For Ti2ZnCdO6 (R3), we look for the biaxial strain in the (0001) plane at which the volume per atom comes to 11.58 Å³, allowing a deviation of 0.01 Å³. Each run uses MACE-MPA-0 in MACE. Calculations are available only at the following settings: -1, -0.5, 0, +0.5 and +1 %.

To start, we try 0 %, which gives 11.44 Å³.
So far the result is too low. We know that stretching a crystal usually gives it more volume. Following that, the next run uses +1 % and yields 11.58 Å³.
That value lies close enough to the target of 11.58 Å³, and the search stops after two runs.